Searching among crystals of three elements for a chosen effective electron mass

The question is which of 11 crystals of three elements has an effective electron mass within 0.010 mₑ of 0.142 mₑ. Calculations with LDA in FLEUR MaX-R8.1 are made for one candidate after another. The geometries used here come from an earlier relaxation with r2SCAN.

For each candidate, the band gap is available from earlier calculations. The table that follows gives these values.

| candidate | band gap (eV) |
|---|---|
| HfGeO4 (P-4m2) | 1.15 |
| LiCuCl2 (R-3m) | 1.77 |
| ScInN2 (P-4m2) | 1.20 |
| CaLiBr3 (cubic perovskite) | 2.83 |
| ZrHf3O8 (P-42m) | 4.32 |
| KCdF3 (cubic perovskite) | 2.78 |
| CaZrO3 (cubic perovskite) | 3.22 |
| BaSnO3 (cubic perovskite) | 0.65 |
| SrPH (R3m) | 0.69 |
| GeSnO4 (Cmmm) | 0.97 |
| YTlSe2 (I4/mcm) | 1.30 |

Earlier results for crystals of three elements point to a relation between band gap and effective electron mass. A larger band gap mostly comes with a larger effective electron mass. The search is guided by this relation.

The first candidate, YTlSe2, gives 0.355 mₑ. Since the result is too high, BaSnO3 is chosen next for its smaller band gap of 0.65 eV. It yields 0.147 mₑ. After two runs, BaSnO3 is found to meet the target, with 0.147 mₑ.